Calculations with PBE in the unnamed plane-wave code are used to find a strain along [100] under uniaxial stress for Pt3Ru5 (Pmm2). At that setting, the density should equal 15.776 g/cm³ within 0.010 g/cm³. The choice of setting is limited. A run can be made at -2, -1, 0, +1 and +2 % only.

A first calculation at -1 % yields 15.708 g/cm³.

So far the result is too low. It is known that stretching a crystal usually lowers its density. The search therefore moves to -2 %. The value there is 15.779 g/cm³.

That value falls within the tolerance, and the search stops here.